At what pressure is the lattice parameter a of Si3Ge3N8 (Pm) equal to 7.82 Å, within 0.01 Å? We answer with MACE-MPA-0 runs in MACE. Runs are possible only at 0, 2, 4 and 6 GPa.

Run 1, at 0 GPa, gives 7.85 Å. So far the result is too high, and pressure usually shortens the lattice parameters. This points to 4 GPa, which gives 7.80 Å.

The last two runs, joined by a straight line, meet the target at about 2.4 GPa. At 2 GPa, the nearest setting, the result is 7.82 Å. So the setting sought is 2 GPa, where the value is 7.82 Å. It took three runs to reach 7.82 Å.